For PbS (rock salt), we want a band gap of 0.914 eV (within 0.005 eV) and ask which biaxial strain in the (001) plane gives it. Calculations with G0W0@PBE in VASP 6.6.1 were used to find out. The geometries were relaxed first, using PBE, and then kept fixed for these calculations. Only the settings 0, +0.75, +1.5 and +2.25 % were possible for the runs.

The first run, at 0 %, gives 0.806 eV. The value from the first run, at the extreme setting, was too low. With only one direction left to go, we moved on to +0.75 %. This run gave 0.848 eV. A linear estimate based on the last two runs gives about +1.93 %. We ran +2.25 %, as close to that as possible, and obtained 0.911 eV. That lies within the tolerance of the target, so no more runs are needed.